## Dependence of the density of In4Sb2AsP (P3m1) on biaxial strain in the (0001) plane

At which biaxial strain in the (0001) plane does In4Sb2AsP (P3m1) reach a density of 5.23 g/cm³, within 0.01 g/cm³? This is determined by calculations with PBE in CP2K. Calculations are available only at -2.25, -1.5, -0.75 and 0 %.

The search starts at -2.25 %, which gives 5.35 g/cm³. Value so far: too high. Physically, stretching a crystal usually lowers its density. The search therefore moves to -1.5 %, with the result 5.29 g/cm³. A linear estimate based on the last two runs gives -0.75 %. The closest available setting is -0.75 %. It yields 5.23 g/cm³. This is within the tolerance, and the search ends.